Band gap of MgSe (zinc blende) as a function of share of Se replaced by S

At which share of Se replaced by S does the band gap of MgSe (zinc blende) reach 3.48 eV, within 0.03 eV? Calculations with r2SCAN in VASP answer this. Values are available at 0, 25, 50 and 100 %. Other settings have no entries.

Run 1 is at 25 %. The result is 3.41 eV.
The result is below the target. A second run at 50 % shows the direction. It gives 3.48 eV.
This is within the tolerance. The search ends here.